## A search among films that contain selenium for a crystal with a given ionisation energy

Among 14 films that contain selenium, we seek one whose ionisation energy equals 5.074 eV within 0.060 eV, evaluating the candidates one after another with PBEsol in GPAW 26.7.0.

The candidates and their band gaps, known from earlier calculations, are listed below.

<table>
<tr><th>candidate</th><th>crystal structure</th><th>film</th><th>band gap (eV)</th></tr>
<tr><td>MgZn2SeS2(11-20)</td><td>P3m1</td><td>3.9 Å</td><td>2.78</td></tr>
<tr><td>Nb2SeCO2(100)</td><td>P2_1</td><td>5.4 Å</td><td>0.99</td></tr>
<tr><td>HgSe(11-20)</td><td>wurtzite</td><td>10.9 Å</td><td>0.55</td></tr>
<tr><td>Cd2SeS(11-20)</td><td>R3m</td><td>4.2 Å</td><td>1.98</td></tr>
<tr><td>Na3SbSe4(001)</td><td>I-43m</td><td>7.4 Å</td><td>1.59</td></tr>
<tr><td>SnSeS(110)</td><td>I4_1md</td><td>7.9 Å</td><td>0.69</td></tr>
<tr><td>MgCd2HgSe4(010)</td><td>Cm</td><td>8.6 Å</td><td>1.41</td></tr>
<tr><td>Cd3TeSeS(010)</td><td>Cm</td><td>8.7 Å</td><td>1.47</td></tr>
<tr><td>Hg5Te3Se2(110)</td><td>–</td><td>12 Å, Se at the surface</td><td>0.26</td></tr>
<tr><td>MgZnSe2(11-20)</td><td>P3m1</td><td>4.1 Å</td><td>2.91</td></tr>
<tr><td>RbBSe3(001)</td><td>P2_1/c</td><td>8.9 Å</td><td>1.63</td></tr>
<tr><td>Zn3TeSe2(110)</td><td>–</td><td>12 Å, Te at the surface</td><td>1.37</td></tr>
<tr><td>Na3AlGeSe(010)</td><td>Ima2</td><td>20.6 Å</td><td>0.44</td></tr>
<tr><td>PtGeSe(100)</td><td>Pca2_1</td><td>6.0 Å</td><td>0.87</td></tr>
</table>

The choice of candidates was guided by earlier results for films that contain selenium, in which a larger band gap mostly came with a higher ionisation energy.

For the first candidate, Na3AlGeSe(010), the calculation gives 2.626 eV.

With the result too low, the search moves to MgZnSe2(11-20), whose band gap of 2.91 eV is larger, and obtains 6.251 eV.

A straight line through the last two results puts the target at a band gap of about 2.11 eV. Of the remaining candidates, Cd2SeS(11-20) comes closest (1.98 eV), and it gives 5.825 eV.

The result is above the target, so Zn3TeSe2(110), with a smaller band gap of 1.37 eV, is calculated next and gives 5.076 eV.

Since this result lies within the tolerance, the crystal is the one sought, and no further candidates were needed.